## Selecting a crystal with a target elastic constant C12 from crystals that contain zinc

We searched 14 crystals that contain zinc for a crystal whose elastic constant C12 equals 89.5 GPa to within 4.0 GPa, calculating one candidate at a time with LDA in SIESTA.

Previously calculated values of the volume per atom for the candidates are summarised below.

| candidate | volume per atom (Å³) |
|---|---|
| Zn3Sb (Cu3Au type) | 16.934 |
| ZnCdO2 (P3m1) | 13.378 |
| ZnRh (CsCl type) | 12.772 |
| Zn6TeS5 (P31m) | 20.263 |
| ZnGeAs2 (I-42d) | 22.350 |
| Zn2SbBr (R3m) | 27.364 |
| CsZn4AsP2 (P4/mmm) | 20.403 |
| ZnGeN2 (R3m) | 11.324 |
| Zn2Si (antifluorite) | 15.834 |
| MgZnSe2 (P3m1) | 24.038 |
| ZnGeSe (P3m1) | 19.080 |
| Zn2HgS3 (R3m) | 20.939 |
| Zn3TeS2 (P3m1) | 21.142 |
| Zn2AsBr (R3m) | 23.806 |

Earlier results for crystals that contain zinc showed that those with a larger volume per atom mostly had a lower elastic constant C12. This guided the choice of candidates. The initial candidate, Zn6TeS5, gave an elastic constant C12 of 59.9 GPa. Since the value fell short of the target, the next candidate had a smaller volume per atom. This was Zn3Sb (16.934 Å³), which gave 90.5 GPa. This crystal was therefore the one sought, and the search ended.